Adjusting the share of Pb replaced by Mg to reach a target density in PbS (rock salt)

Using r2SCAN in GPAW 26.7.0, I searched for the share of Pb replaced by Mg at which the density of PbS (rock salt) equals 6.5 g/cm³, within a tolerance of 0.2 g/cm³. The calculations can only be carried out at 0, 25, 50, 75 and 100 %, so the answer is limited to these settings.

At 100 %, the first calculation gave 2.7 g/cm³. 75 % was tried next, because the first run, made at the end of the range of settings, gave a value that was too low and left candidates on one side only. It gave 4.1 g/cm³.

Drawing a straight line through the last two results, one arrives at about 32 %. The closest setting available is 25 %, and it gave 6.5 g/cm³. As this is within the tolerance, no further runs were needed. The search took three runs in total.

The following table summarises each run in turn, from first to last.

```
share replaced (%)	density (g/cm³)
100	2.7
75	4.1
25	6.5
```